This report tracks a search for the share of Zn replaced by Cd that brings the volume per atom of ZnO (rock salt) to 13.3 Å³ within 0.2 Å³, using r2SCAN in VASP. Runs are possible only at 0, 25, 50, 75 and 100 %.

We start at 50 % and obtain 11.7 Å³. Too low. One point gives no direction, so the second run is at 25 %, giving 10.8 Å³. A straight line through the last two results meets the target at about 94 %, so we run at the nearest available setting, 100 %, and get 13.2 Å³. This is within tolerance of the target, so the search ends.

All runs described above, in the order made:

| share replaced (%) | volume per atom (Å³) |
|---|---|
| 50 | 11.7 |
| 25 | 10.8 |
| 100 | 13.2 |